## Which of the crystals of space group P4mm has the Young's modulus we want

Take 13 crystals of space group P4mm. We're looking for a Young's modulus of 209.8 GPa, to within 9.0 GPa. We compute one candidate at a time, with MACE-MPA-0 in MACE.

The table below shows the volume per atom for each candidate. We have these from earlier calculations.

```
candidate    volume per atom (Å³)
Al2NiCuRu2                  12.91
WSiGe                       14.37
AlNiCuAg                    13.57
SrTiRu2Si2                  20.06
LaY7H8O8                    12.91
SmYAu2Bi4                   27.07
AlInCoRu                    14.43
Mn3Zn2Cr3C2                 11.57
LaB5C                        9.91
YSc2InN4                    12.82
TiTaNbRu9                   14.79
ZrNbPb2O6                   14.67
Rb2Ca2SbAs                  37.39
```

Earlier results for crystals of space group P4mm show a pattern. Those with a larger volume per atom mostly have a lower Young's modulus. We use that to pick the next candidate.

For LaY7H8O8, the Young's modulus is 167.1 GPa. That's our starting point.

Too low. So next we want a smaller volume per atom. That's LaB5C, at 9.91 Å³. It gives 280.7 GPa.

Draw a straight line through the last two results. Target at a volume per atom of about 11.78 Å³. So we take Mn3Zn2Cr3C2, whose volume per atom is 11.57 Å³. That gives 208.9 GPa.

That matches 209.8 GPa. This is the one. It took three runs.